Which of 11 crystals that contain vanadium has a mean nearest-neighbour distance of 1.705 Å, within 0.020 Å? We calculate the mean nearest-neighbour distance of one candidate at a time with LAK in VASP.

The following table gives the known mean atomic mass of each candidate.

| candidate | mean atomic mass (u) |
|---|---|
| TiVRu2 (Heusler) | 75.24 |
| VNiSi (half-Heusler) | 45.91 |
| V2O5 (C2/c) | 25.98 |
| V4CN3 (Cmmm) | 32.23 |
| VNi3 (I4/mmm) | 56.76 |
| TaVSi2 (Pmmm) | 72.02 |
| VAlNi2 (Heusler) | 48.83 |
| TiVWN3 (Imm2) | 54.11 |
| V2WN3 (P-62c) | 54.62 |
| HfTaV2Ge2 (P4mm) | 101.10 |
| VClF3 (cubic perovskite) | 28.68 |

Earlier results for crystals that contain vanadium show that those with a higher mean atomic mass mostly have a larger mean nearest-neighbour distance as well. This trend guides the choice of candidates.

For TaVSi2, the first candidate, the calculation returns 2.554 Å. To bring the value down, we try V2O5, with a mean atomic mass of 25.98 u, which is lower. It returns 1.717 Å. The result meets the target of 1.705 Å, so this crystal is the answer.